# Setting the mean nearest-neighbour distance of GeSiC2 (P3m1) through the pressure

At which pressure does the mean nearest-neighbour distance of GeSiC2 (P3m1) come to 1.892 Å, within 0.001 Å? I answered this with calculations using MS0 in VASP. Only 0, 2, 4 and 8 GPa can be used as settings.

Starting at 0 GPa, I obtain 1.912 Å.
The value so far is too high. Since pressure usually brings the atoms closer together, I moved to 2 GPa, which gave 1.907 Å.
A straight line through the last two runs reaches the target at about 8.0 GPa. The nearest available setting is 8 GPa, which gives 1.892 Å.
The value is within the tolerance, so the search was complete after three runs.

Below, each run mentioned in the text appears in the order in which I performed it.

```json
[
  {"pressure (GPa)": 0, "mean nearest-neighbour distance (Å)": 1.912},
  {"pressure (GPa)": 2, "mean nearest-neighbour distance (Å)": 1.907},
  {"pressure (GPa)": 8, "mean nearest-neighbour distance (Å)": 1.892}
]
```